# Crystals of space group I4/m: screening by band gap

This section searches 10 crystals of space group I4/m for one whose band gap is 2.5 eV, within 0.1 eV. Each candidate is calculated separately with LDA in GPAW. Structural relaxation preceded these calculations and was performed with PBE.

The table below lists each candidate together with its mean atomic mass, which is already known.

| candidate | mean atomic mass (u) |
|---|---|
| Sr2MgMoO6 | 39 |
| Nb5As4 | 85 |
| Na4IrO4 | 39 |
| Cs2GePbBr6 | 103 |
| Sr2ZrHfO6 | 54 |
| Sr2MgWO6 | 48 |
| Ta5As4 | 134 |
| Ca2ZrTiO6 | 32 |
| HfTiPb2O6 | 74 |
| Re5As4 | 137 |

The choice was guided by a trend found in earlier results for crystals of space group I4/m: where the mean atomic mass is higher, the band gap is mostly smaller.

For the first candidate, Cs2GePbBr6, the band gap comes out as 1.2 eV.

The value falls short of the target. The next candidate therefore has a lower mean atomic mass: HfTiPb2O6, at 74 u, which gives 2.1 eV.

A linear estimate from the last two results places the target near a mean atomic mass of 61 u. The closest remaining candidate is Sr2ZrHfO6 (54 u), which gives 3.7 eV.

Within the set of candidates, the search produced no match. According to the results and the rule governing the search, a mean atomic mass between 54 u and 74 u would be required. No untried candidate has a value in this interval. The result closest to it was 2.1 eV, for HfTiPb2O6.